For ZrHf2MoN4 (P3m1), we vary the strain along [11-20] under uniaxial stress and calculate the volume per atom with PET-OMAD-S in UPET 0.3.1 until it meets 11.515 Å³, within 0.007 Å³. Our setup supports runs at 0, +0.8, +1.6 and +2.4 % only.

The search begins at 0 %, with a result of 11.372 Å³. The value so far is too low. Since stretching a crystal usually gives it more volume, the search moves to +1.6 %, which gives 11.469 Å³.

A linear estimate from the last two runs puts the target near +2.36 %. We run at +2.4 %, the closest available setting, and obtain 11.514 Å³. That is within the tolerance, which ends the search after three runs.